For Ni2Pd3PtSi3 (Amm2), the share of Pd replaced by Ru yielding a formation energy of −0.718 eV/atom to within 0.008 eV/atom is sought. PBEsol calculations with VASP 6.6.1 are used for this purpose. The search was confined to the discrete settings 0, 33.3, 66.7 and 100 %.

A value of −0.589 eV/atom results from the initial calculation at 66.7 %. As this value lies above the target and the direction of change is not yet known, a second run is performed at 100 %, giving −0.553 eV/atom.

As the value moved away from the target, the search is turned around, and the next run at 33.3 % yields −0.644 eV/atom. Proceeding further in the same direction, a calculation at 0 % is performed and gives −0.721 eV/atom. The result falls within the tolerance, and the search was terminated at this point.